Which of 12 crystals of three elements has a refractive index of 2.15, to within 0.04? To answer this, the refractive index is calculated candidate by candidate with PBEsol, using Quantum ESPRESSO 7.5. The crystal structures were taken from an earlier relaxation with PBE. The table below gives, for each candidate, the minimum direct gap obtained in earlier calculations.

| candidate | structure | minimum direct gap (eV) |
|---|---|---|
| BaZrO3 | cubic perovskite | 3.321 |
| CaTiO3 | Amm2 | 2.946 |
| ZrHfO4 | P-4m2 | 4.295 |
| AsH4F | P6_3mc | 4.983 |
| ScInN2 | Pmmn | 1.798 |
| CaZrO3 | cubic perovskite | 3.573 |
| Li2HfF6 | P-31m | 7.737 |
| SrZrO3 | cubic perovskite | 3.557 |
| BaTiO3 | R3m | 3.029 |
| BaTiO3 | P4mm | 2.339 |
| TiSiO4 | F-43m | 4.264 |
| HfSnO4 | P-4m2 | 1.814 |

Among crystals of three elements, a larger minimum direct gap has in earlier results mostly gone together with a lower refractive index. The search uses this to decide which candidate to try.

The search starts with ScInN2, whose refractive index is calculated to be 3.09. The result is above the target, so we continue with AsH4F, a candidate with a larger minimum direct gap (4.983 eV), and obtain 1.28. The straight line through the last two results hits the target near 3.452 eV in minimum direct gap. Of the crystals left, SrZrO3 is nearest, with 3.557 eV. It comes out at 2.15. This crystal thus meets the target within the tolerance, which concludes the search after three runs.